At what pressure does the lattice parameter a of MoSe2 (P6_3/mmc) come to 3.2649 Å, within a tolerance of 0.0020 Å? This is settled by calculations at the PBE+D3(BJ) level in GPAW 26.7.0. Calculations are, however, available only at 0, 1, 2 and 4 GPa, so the answer must be drawn from these settings alone.

At 0 GPa, the calculation yields 3.2754 Å. It is known that pressure usually shortens the lattice parameters. As the result obtained so far is too high, the search moves accordingly to 2 GPa, where the value is 3.2532 Å. On a linear estimate, the target should be met at approximately 0.9 GPa. The closest setting on offer is 1 GPa, and there the result is 3.2640 Å. As this is within the tolerance of the target, the search is complete, having required three runs in all.